**Adjustment of biaxial strain in the (0001) plane to reach a set volume per atom for Sc2CS (P3m1)**

The aim was to find the biaxial strain in the (0001) plane at which the volume per atom of Sc2CS (P3m1) reached 19.725 Å³, within 0.020 Å³. This was determined by calculations with PBE in Quantum ESPRESSO 7.5. Calculations could be carried out only at -2.25, -1.5, -0.75 and 0 %.

At 0 %, the starting point, the result was 20.032 Å³. −0.75 % was tried next and gave 19.888 Å³. It had been chosen because the value was too high and because stretching a crystal usually gives it more volume. The straight line through the two most recent results crossed the target near −1.60 %. At −1.5 %, the nearest available setting, the result was 19.735 Å³. The result lay within the tolerance around the target of 19.725 Å³, so no further run was made.

All runs were recorded in the table below, in the order in which they were carried out.

| strain (%) | volume per atom (Å³) |
|---|---|
| 0 | 20.032 |
| −0.75 | 19.888 |
| −1.5 | 19.735 |